This example searches among 8 crystals that contain magnesium. The goal is an extinction coefficient at 193 nm of 2.42, within 0.09. Each run calculates one candidate with r2SCAN in VASP.

From earlier calculations, each candidate has a known band gap. The table gives them.

<table>
<tr><th>candidate</th><th>structure</th><th>band gap (eV)</th></tr>
<tr><td>Mg2Zn3TeS4</td><td>R3m</td><td>0.69</td></tr>
<tr><td>MgPb2SeS2</td><td>I4/mmm</td><td>1.37</td></tr>
<tr><td>MgAs4</td><td>P2_1/c</td><td>0.34</td></tr>
<tr><td>MgW2O6</td><td>P-31m</td><td>0.00</td></tr>
<tr><td>Mg5ZnO6</td><td>P-6m2</td><td>3.27</td></tr>
<tr><td>Mg4GaInAg2S8</td><td>Amm2</td><td>2.44</td></tr>
<tr><td>MgSiO3</td><td>Cmcm</td><td>6.02</td></tr>
<tr><td>Mg3BeGe4P8</td><td>C2</td><td>1.38</td></tr>
</table>

Among crystals that contain magnesium, a larger band gap mostly goes with a lower extinction coefficient at 193 nm. This is known from earlier results, and it guides our choice. The first candidate is MgPb2SeS2. Its extinction coefficient at 193 nm comes out as 1.93. The value falls short of the target. Next is MgAs4, with a smaller band gap, namely 0.34 eV. The calculation gives 2.47. This matches the target of 2.42, so this crystal is the answer.